The question here is which of 12 sheets that contain tin has an electron affinity of 4.3 eV, within 0.1 eV. We calculate the electron affinity one candidate at a time, with HSE06@PBE in GPAW 26.7.0. Before these calculations, the crystal structures had been relaxed with rev-vdW-DF2.

Earlier calculations give the band gap of all candidates, collected in the following table.

```
candidate           form  band gap (eV)
GeSnSe2         4 layers           1.01
SnBiSbTe4   single layer           0.89
PtSnSe2S2       2 layers           1.32
BaSn2PbF8       2 layers           5.03
SnAsSe3         2 layers           0.80
GeSnPCl     single layer           1.55
CdSnP2S6        2 layers           2.30
CdSnCl4     single layer           3.92
PtSn3Se8    single layer           1.45
PtSnP2Se6   single layer           1.58
SnPbO2      single layer           3.40
GeSnSb4Te8  single layer           0.87
```

Among sheets that contain tin, a larger band gap has mostly gone with a smaller electron affinity in earlier results, and the search uses this to choose candidates. We start with PtSnSe2S2, which gives 4.6 eV. The result is above the target. Next is PtSnP2Se6, whose band gap is larger at 1.58 eV, and it comes out at 4.3 eV. Since the value is within the tolerance, this is the crystal the search was meant to find.